To find a crystal among 11 crystals of space group P-31m whose lattice parameter c is 7.037 Å, within 0.030 Å, we run rVV10 calculations in the unnamed code for one candidate at a time.

The mean atomic mass of each candidate is already known and is listed below.

```
candidate  mean atomic mass (u)
ScSiTe3                   91.17
ScVBr6                    71.92
ScSiS3                    33.84
HfTi2Se6                  83.12
AlPbTe3                  123.40
AlSiTe3                   87.57
ScSiSe3                   61.99
Ge2Te3                   105.61
InGeTe3                  114.05
GaGeTe3                  105.03
AlGeTe3                   96.48
```

The choice is guided by a trend seen in earlier results for crystals of space group P-31m: a higher mean atomic mass mostly comes with a larger lattice parameter c.

For ScVBr6, the first candidate, the result is 6.383 Å. The value lies below the target, so the next candidate should have a higher mean atomic mass. We choose InGeTe3 (114.05 u) and obtain 7.156 Å. The last two results, taken along a straight line, point to a mean atomic mass of about 107.56 u. Among those left, Ge2Te3 with 105.61 u is nearest, and it gives 7.029 Å. That settles the search: this crystal is the one that was looked for.